This memo reports a search for the biaxial strain in the (0001) plane at which AlInP2 (P3m1) has a minimum direct gap of 2.050 eV, to within 0.005 eV. All runs use HSE06@PBE in GPAW 26.7.0. Structures used here had been relaxed beforehand with PBE. Runs are available only at -0.5, 0, +0.5 and +1 %.

First, at 0 %: 2.030 eV.

Since the value is too low and the direction is not yet known, a second run was made at +1 %. It gives 1.947 eV.

Since the last step moved away from the target, the next run is at -0.5 %, on the opposite side. Result: 2.048 eV.

The result meets the target (2.050 eV) within tolerance. Search complete.

Each run discussed so far appears in the following table, listed in the order it was made.

```json
[
  {"strain (%)": 0, "minimum direct gap (eV)": 2.030},
  {"strain (%)": 1, "minimum direct gap (eV)": 1.947},
  {"strain (%)": -0.5, "minimum direct gap (eV)": 2.048}
]
```